We ask which of 10 crystals of space group Pmm2 has a maximum zone-centre phonon frequency without LO shift of 201.7 cm⁻¹, within 8.0 cm⁻¹, and calculate the maximum zone-centre phonon frequency without LO shift one candidate at a time with PET-MAD-S 1.6 in UPET 0.3.1. For every candidate, we know the mean atomic mass in advance, as the table shows.

| candidate | mean atomic mass (u) |
|---|---|
| KYPt2P2 | 97 |
| Zr2HfTiSi4 | 65 |
| Ag3Pd3Sn2 | 110 |
| In2Ag3Au3 | 143 |
| Sn4Te2SeS | 105 |
| KYPt2As2 | 111 |
| CdPb3Te3S | 144 |
| Cs2Pb2I3F3 | 112 |
| KYPt2Sb2 | 127 |
| NbMo3C2N2 | 54 |

Earlier results for crystals of space group Pmm2 show that those with a higher mean atomic mass mostly have a lower maximum zone-centre phonon frequency without LO shift. This guides the choice of candidates. The first candidate is Cs2Pb2I3F3, and its maximum zone-centre phonon frequency without LO shift comes out as 375.2 cm⁻¹. Since the value lies above the target, we choose a higher mean atomic mass and calculate CdPb3Te3S (144 u), which gives 207.1 cm⁻¹. It is the crystal the search is after, so no further candidate is checked.